## Locating the strain along [1-100] under uniaxial stress at which AlGa3In2N6 (P31m) attains a target uniaxial stress

Using UPET at the PET-OMat-S+D3(BJ) level, we search for the strain along [1-100] under uniaxial stress at which AlGa3In2N6 (P31m) attains a uniaxial stress of −5.45 GPa, to within 0.80 GPa. The settings considered here are limited to -3, -1.5, +1.5 and +3 %.

At −1.5 %, the first run returns −3.58 GPa. The present value is too high. Because more stretching needs more tensile stress, the appropriate next setting is −3 %, and this yields −7.37 GPa. The target of −5.45 GPa lies between the results for the adjacent settings −3 % and −1.5 %, yet neither falls within the tolerance. The closer of the two is −1.5 %, at −3.58 GPa, and linear interpolation places the target at approximately −2.2 %.